A volume per atom of 11.54 Å³, within 0.60 Å³, is the target for a search among 15 crystals of space group R3m. The calculations use r2SCAN+D3(BJ) in GPAW 26.7.0, one candidate after another. The table lists the known mean atomic mass of every candidate.

| candidate | mean atomic mass (u) |
|---|---|
| AlGa3AsP3 | 50.5 |
| TiSeS | 53.0 |
| PtTeS | 118.2 |
| BiSbTe3 | 142.7 |
| Cd2BiCl | 117.3 |
| CdPbTe2 | 143.7 |
| Cd2AsI | 106.7 |
| PdPtTeS | 115.3 |
| GaSe | 74.3 |
| TaTeS | 113.5 |
| AlInO3 | 38.0 |
| NbS2 | 52.3 |
| TiMoS4 | 45.3 |
| AlGa3As3P | 61.5 |
| AlInSbAs | 84.6 |

Among crystals of space group R3m, a higher mean atomic mass has mostly gone with a larger volume per atom in earlier results, and the search uses this as a guide. The search starts with NbS2, which gives 19.34 Å³. The value is too high. With a lower mean atomic mass of 38.0 u, AlInO3 is next and gives 11.74 Å³. At 11.74 Å³, AlInO3 reaches the target of 11.54 Å³, after two runs.